We want to find the strain along [1-100] under uniaxial stress at which Ag (P6_3/mmc) has a volume per atom of 16.75 Å³, within 0.01 Å³. To find it, we use calculations with PBEsol, carried out in VASP 6.6.1. Calculations are available only at the following settings: -0.75, 0, +0.75 and +1.5 %.

Our starting point is 0 %, which gives 16.67 Å³. The value so far is too low. Since stretching a crystal usually gives it more volume, the next setting should lie on the side this indicates, so we try +1.5 %. It gives 16.75 Å³. This is within the tolerance of the target, so the search ends here.